The mean nearest-neighbour distance of VS2 (single layer) depends on the biaxial strain in its plane. We look for the setting that gives 2.367 Å, within 0.001 Å. Each run uses SevenNet-l3i5+D3(BJ) in SevenNet 0.13.0. We can run the calculation only at 0, +1, +2 and +3 %.

The first run, at 0 %, gives 2.348 Å. Our current result is too low. Because stretching a crystal usually moves its atoms apart, we choose +1 % next. That run gives 2.358 Å. The last two runs give a linear estimate of about +1.9 %. We choose +2 %, the closest setting, and find 2.367 Å. That is close enough to 2.367 Å, and we stop here after three runs.